The question here concerns Zr3Mo2N5 (R-3m): for what pressure is its volume per atom equal to 10.90 Å³, within 0.01 Å³? I address it with PBEsol, as implemented in VASP. The available data are limited to the settings 0, 2, 4 and 6 GPa.

I started the search at 0 GPa, where the value comes out as 10.97 Å³. The search has so far produced a value that is too high. As pressure lowers the volume per atom, the setting to try next is 4 GPa. Its result is 10.83 Å³.

From the last two runs, a linear estimate puts the target at roughly 2.0 GPa. At 2 GPa, the nearest available setting, the result is 10.90 Å³. This meets the target of 10.90 Å³ within the tolerance, which concludes the search.